At which biaxial strain in the (001) plane does the strain normal to the plane of Cu (fcc) reach 1.134 %, within 0.200 %? I answer this with r2SCAN calculations in the unnamed code. Runs are available at -1.6, -0.8, +0.8 and +1.6 % and at no other setting.

My first run, at +1.6 %, gives -2.423 %. With the value too low, I look at what we know: a crystal that is stretched in a plane usually gets thinner across it. This points me to -0.8 %, and that run gives 1.179 %. That is close enough to 1.134 %, and the search ends. By interpolation between runs, the setting for exactly 1.134 % is about -0.770 %.